Here is how I found the biaxial strain in the (110) plane at which InCoCuAu (F-43m) has a maximum atomic spin moment of 0.469 μB, to within 0.010 μB. All runs were done with PBE in FLEUR. Before these calculations, the structures were relaxed with LDA. Runs are possible only at -3.6, -2.4, -1.2 and 0 %, so that is the set of settings to choose from.

The first run, at 0 %, gave 0.621 μB. Because the run at the end of the range already gave too high a value, the remaining candidates all lay on one side of it. Of those, -1.2 % was next, and it gave 0.547 μB.

A straight line through the last two runs reaches the target at about -2.5 %, and the nearest setting available is -2.4 %, which gave 0.472 μB. Since this lies within the tolerance, the search was complete after three runs.